At what biaxial strain in the (001) plane is the strain normal to the plane of Ta3Al5 (Pmmm) -1.973 %, to within 0.200 %? We find out with PBE calculations in VASP. Runs are possible only at -2, -1, +1 and +2 %.

The first try uses +1 % and yields -0.939 %. Because a crystal that is stretched in a plane usually gets thinner across it, a value that is too high calls for a step toward +2 %. That run yields -1.971 %. With this result inside the tolerance, the search ends. It takes two runs in all.